## Searching among crystals that contain boron for a given band gap

Which of 10 crystals that contain boron has a band gap of 4.472 eV, to within 0.200 eV? The band gap is calculated with MS2 in VASP, one candidate at a time. The crystal structures had been relaxed beforehand with PBEsol.

For every candidate the mean atomic mass is known beforehand, as listed here.

| candidate | structure | mean atomic mass (u) |
|---|---|---|
| AlBN2 | P3m1 | 16.45 |
| FeCoB2 | Pmn2_1 | 34.10 |
| B2SbAs | P-4m2 | 54.58 |
| AlBBiAs | R3m | 80.42 |
| FeNiB2 | I4_1md | 34.04 |
| VFeB | P-62m | 39.20 |
| Al3InB2N6 | P1 | 25.12 |
| Al2BSb2As | P3m1 | 63.87 |
| CaTaB4C4 | P4/m | 31.23 |
| BPO4 | C2 | 17.63 |

For crystals that contain boron, earlier results indicate that the band gap is mostly smaller where the mean atomic mass is higher. We let this steer the search.

1. The first candidate is AlBBiAs, whose band gap comes out at 0.530 eV.
2. Too low, so a lower mean atomic mass is wanted. We take VFeB (39.20 u), which yields 0.000 eV.
3. The result for VFeB moved away from the target, against the rule of thumb, so the mean atomic mass is not all that counts. The search goes on. Since the value is too low, we choose AlBN2, with a lower mean atomic mass of 16.45 u, and obtain 4.511 eV.

That matches the target of 4.472 eV, so this crystal is the one sought.